## Search over biaxial strain in its plane for a target maximum zone-centre phonon frequency without LO shift of WS2 (single layer)

The target was a maximum zone-centre phonon frequency without LO shift of 416.0 cm⁻¹, within 0.9 cm⁻¹, for WS2 (single layer), to be reached by choosing the biaxial strain in its plane. The calculations were done with SevenNet-0 in SevenNet 0.13.0. Runs were possible only at -2, -1, 0, +1 and +2 %.

At 0 %, the first result was 404.7 cm⁻¹. The value was below the target. With only one run the direction was unknown, so a second run followed at -2 %, giving 415.6 cm⁻¹. Since this lay within the tolerance, the search was complete.